Question: which of 9 crystals of space group P-3m1 reaches an elastic constant C13 of 100.30 GPa, within 4.00 GPa? I compute candidates one by one using MACE-MPA-0+D3(BJ) in MACE 0.3.16. Known formation energies from earlier calculations, one per candidate:

| candidate | formation energy (eV/atom) |
|---|---|
| Sc2GaInS6 | −1.15 |
| Sr3ZrTi2O9 | −3.40 |
| Cs2ScCoBr6 | −1.70 |
| SrCa2Se3 | −2.13 |
| ZrHf4Se10 | −1.37 |
| Li2MgO2 | −2.39 |
| Mg3ZnGe2O8 | −2.28 |
| Ba2Ti3PbO9 | −3.05 |
| SnSiO4 | −2.00 |

For crystals of space group P-3m1, earlier results show formation energy and elastic constant C13 mostly moving in opposite directions: a higher formation energy usually means a lower elastic constant C13. I pick candidates accordingly.

First, SrCa2Se3: 34.88 GPa. Since the value falls short, I move to a lower formation energy and choose Sr3ZrTi2O9 (−3.40 eV/atom). The result is 108.44 GPa. A linear estimate places the target at about −3.26 eV/atom in formation energy. Among the remaining crystals, Ba2Ti3PbO9 (−3.05 eV/atom) is nearest. Its result is 101.70 GPa. This is the crystal I was looking for, so the search ends here.